This memo tracks a search on ZrSnSe3S (P3m1). The biaxial strain in the (0001) plane is varied until the minimum direct gap is 1.128 eV within 0.010 eV. All runs use r2SCAN+D3(BJ) in GPAW. The calculations cover -2.4, -1.2, 0, +1.2 and +2.4 %. No other settings are available.

Run 1 at 0 % gives 1.296 eV. The value is above target. To find the direction, we run at -2.4 %. Result: 1.122 eV. The result is close enough to 1.128 eV. The search ends here, after two runs.